Finding the pressure that gives Hf3Si3N8 (C2) a target density

The goal is a density of 7.7 g/cm³, within 0.1 g/cm³, for Hf3Si3N8 (C2), and the setting we vary is the pressure. All runs use MACE-MPA-0+D3(BJ) in MACE 0.3.16. The calculations can only be carried out at 0, 5, 10 and 20 GPa, so the answer has to come from among these settings.

The first run, at 0 GPa, gives 7.5 g/cm³. Our current value is too low. Physics points the way here: pressure raises the density. Following that, we moved to 10 GPa and obtained 7.9 g/cm³. Drawing a straight line through the last two results puts the target near 5.0 GPa, so we run at 5 GPa, the closest setting available, and get 7.7 g/cm³. That is close enough to the target of 7.7 g/cm³, and no further runs are needed.